Finding the strain along [001] under uniaxial stress that gives SiC (zinc blende) the maximum zone-centre phonon frequency without LO shift we want

Our task is to find the strain along [001] under uniaxial stress at which SiC (zinc blende) has a maximum zone-centre phonon frequency without LO shift of 1009.6 cm⁻¹, within 1.0 cm⁻¹. We shall do this by running Tersoff calculations in LAMMPS 22 Jul 2025. Each calculation has to use one of the settings listed here: -1, 0, +1 and +2 %.

We begin at 0 %, which gives 989.9 cm⁻¹. This is below the target. To see which way to move, we need a second run, so we try +1 % and get 989.6 cm⁻¹. That step took us away from the target, so the next run is at -1 %, on the other side. This gives 1010.1 cm⁻¹. This lies within the tolerance, so the search is finished after three runs.

The table below lists every run described above, in the order in which they were carried out.

| strain (%) | max. phonon at Γ, no LO shift (cm⁻¹) |
|---|---|
| 0 | 989.9 |
| 1 | 989.6 |
| -1 | 1010.1 |